Sought: the pressure at which the lattice parameter a of Cu2O (Pn-3m) reaches 4.1422 Å, within 0.0040 Å. This is answered by calculations with PET-OMAD-S in UPET. Calculations are possible at 0, 3, 6 and 9 GPa and at no other setting.

First, 0 GPa is tried, giving 4.2248 Å. So far the result is too high. It is known that pressure usually shortens the lattice parameters. The next setting was therefore 3 GPa, which gave 4.1935 Å.

A linear estimate from the last two runs puts the target near 7.9 GPa. The closest setting available is 9 GPa, which gives 4.1394 Å. This is close enough to the target. The search was completed in three runs.